**Which of the crystals of two elements has the wanted quasiparticle mass enhancement**

The target is a quasiparticle mass enhancement of 1.30, within 0.02. There are 12 crystals of two elements to choose from. Each is calculated in turn with PBEsol+DMFT in w2dynamics. The crystal structures were relaxed beforehand with another method, r2SCAN+D3(BJ). The DMFT results are for the paramagnetic state at 600 K. Earlier calculations give the maximum lasting d-shell moment of each candidate. The table lists these values.

| candidate | structure | max. lasting moment of a d shell (μB) |
|---|---|---|
| PdSe2 | CdI2 type | 0.02 |
| PdSe2 | Pnnm | 0.09 |
| TiTe2 | P6_3/mmc | 0.11 |
| NbO2 | Cm | 0.20 |
| VSe2 | CdI2 type | 0.63 |
| TiSe2 | Pa-3 | 0.20 |
| NiSe2 | P6_3mc | 0.06 |
| VSe2 | P6_3/mmc | 0.59 |
| NbS2 | Cmcm | 0.26 |
| RuSe4 | C2/m | 0.01 |
| V2Se | P4/nmm | 0.26 |
| NbO2 | R3m | 0.31 |

For crystals of two elements, earlier results link the maximum lasting d-shell moment and the quasiparticle mass enhancement. A larger maximum lasting d-shell moment mostly means a larger quasiparticle mass enhancement. The choice of candidates follows this rule.

TiSe2 is the first candidate. It gives 1.24.

The result is below the target. The next choice is NbS2, with a larger maximum lasting d-shell moment of 0.26 μB. It gives 1.18.

For NbS2, the value moved away from the target. The rule of thumb fails here, and the maximum lasting d-shell moment alone does not decide the result. The search continues. Since the value is too low, we move to a larger maximum lasting d-shell moment. The candidate is NbO2 (R3m) (0.31 μB), which gives 1.29.

The value fits the target within the tolerance. The search ends after three runs.